The search covers 14 films that contain aluminium. Target: a band gap of 3.778 eV, within 0.100 eV. Each candidate is calculated in turn, with PBEsol in VASP. Known values of the mean nearest-neighbour distance, from earlier calculations, are as follows:

| candidate | crystal structure | film | mean nearest-neighbour distance (Å) |
|---|---|---|---|
| Al4CoPtRu2(110) | P4/mmm | 4.2 Å | 2.48 |
| Al3Ga2P5(010) | Cm | 3.9 Å | 2.29 |
| AlGa2P3(11-20) | P3m1 | 3.9 Å | 2.28 |
| ScAlGa2O6(100) | – | 12 Å, Sc at the surface | 1.86 |
| AlCuAg(11-20) | P3m1 | 7.0 Å | 2.53 |
| GaAlSb2(100) | P-4m2 | 19.6 Å | 2.65 |
| AlWMo(100) | I4mm | 8.1 Å | 2.61 |
| AlN(11-20) | P6_3/mmc | 16.5 Å | 1.90 |
| Al2O3(10-11) | R-3c | 7.9 Å | 1.78 |
| AlGaSbAs(11-20) | P3m1 | 8.4 Å | 2.49 |
| ScAlN2(110) | P4/mmm | 10.7 Å | 2.08 |
| Al5GaO9(0001) | – | 13 Å, Ga at the surface | 1.83 |
| Al2CdSnSb4(010) | Cm | 11.2 Å | 2.69 |
| Al2InP3(11-20) | P3m1 | 5.9 Å | 2.37 |

Earlier results for films that contain aluminium show a trend. Those with a larger mean nearest-neighbour distance mostly have a smaller band gap. This guides the choice.

The first candidate is AlCuAg(11-20). Its band gap comes out at 0.000 eV. The result is too low. Next is Al2O3(10-11), with a smaller mean nearest-neighbour distance (1.78 Å). It gives 3.732 eV. This is the crystal sought. The search ends after two runs.